Which of the crystals that contain antimony has the wanted transverse speed of sound

Out of 12 crystals that contain antimony, we want the one with a transverse speed of sound of 2.80 km/s, within 0.03 km/s. Calculations use MACE-MPA-0 in MACE 0.3.16 and treat one candidate at a time. The following table gives the known mean atomic mass of each candidate.

```
candidate          mean atomic mass (u)
In2Ni3Sb (P6/mmm)                  87.9
K2BiSbO6 (R3)                      50.5
Al3GaGeSb2Te (Cm)                  74.3
LiAgSb2O6 (R32)                    45.4
Sc2NbSbO8 (Cm)                     36.0
Al3SbAs2 (Imm2)                    58.8
Al2GaInSbAs3 (Cm)                  73.1
Ga2In3Sb5 (R3m)                   109.3
Sc3Sb2S (P-3m1)                    68.4
Al4SbAs3 (P-43m)                   56.8
Ni4Bi3Sb (P-3m1)                  122.9
GaInSb2 (P3m1)                    107.0
```

What we know from crystals that contain antimony is that a higher mean atomic mass tends to come with a lower transverse speed of sound. The choice of candidates follows from this.

Our first candidate, In2Ni3Sb, gives 2.29 km/s. The result is below target, so Al4SbAs3, with a lower mean atomic mass of 56.8 u, is next. It gives 2.83 km/s. The search ends here, since this is the crystal we wanted.